This search asks at which pressure MgAlInO4 (R3m) reaches a density of 4.816 g/cm³, within 0.007 g/cm³. MACE with MACE-MPA-0 supplies the values. Only the settings 0, 1.5, 3 and 4.5 GPa are available for a run, and the search stays within them.

A first run at 0 GPa returns 4.730 g/cm³. So far the value is too low. We know that pressure raises the density. This points to 1.5 GPa as the next setting, and it yields 4.775 g/cm³. From a straight line through the last two points, the target lies at about 2.9 GPa. The nearest setting, 3 GPa, gives 4.819 g/cm³. This meets the target of 4.816 g/cm³ within the tolerance, after three runs in total.